We determine the strain along [111] under uniaxial stress at which the Fermi velocity of CoSi2 (fluorite) reaches 7.474 ×10⁵ m/s within 0.006 ×10⁵ m/s, using LDA calculations in CP2K. Calculations are available only at the following settings: -3, -2, -1 and 0 %.

The first setting, 0 %, yields 7.585 ×10⁵ m/s. An extreme setting was tried first. Its result was too high, which leaves only the settings on one side of it. Of these, -1 % is run next and gives 7.565 ×10⁵ m/s.

The target is not yet reached, though the direction is correct. At -2 % the result is 7.528 ×10⁵ m/s. A linear fit to the two most recent results places the target near -3.5 %. At -3 %, the nearest setting available, the result is 7.473 ×10⁵ m/s. This agrees with the target within the tolerance. The search ends after four runs.